One candidate at a time, calculations with PET-OMat-S in UPET 0.3.1 determine the shear modulus until one of 11 crystals that contain vanadium gives 215.1 GPa within 5.0 GPa. Each candidate already has a calculated formation energy from earlier work, listed here:

```
candidate           formation energy (eV/atom)
NbVW2Si4Ge4 (Pmma)                      −0.198
VSiGe (F222)                            −0.284
VCr3Si4 (R3)                            −0.323
TaV2Mn3Sn2 (Amm2)                        0.028
Mg4VN4 (P-43m)                          −0.395
TiTaVC3 (I4mm)                          −0.668
VMoC2 (R-3m)                            −0.198
VAlSb (P3_112)                          −0.067
TaNb3VN5 (Cm)                           −1.151
V3Co4NiSi4 (Pm)                         −0.520
V2FeAu (P4/mmm)                          0.017
```

For crystals that contain vanadium, earlier results link a higher formation energy to a lower shear modulus in most cases. The choice of the next candidate follows this trend. A calculation for TaV2Mn3Sn2, the first candidate, gives a shear modulus of 56.0 GPa. Too low. A candidate with a lower formation energy follows, namely TaNb3VN5 at −1.151 eV/atom, and yields 214.8 GPa. The crystal therefore fits the target, which ends the search.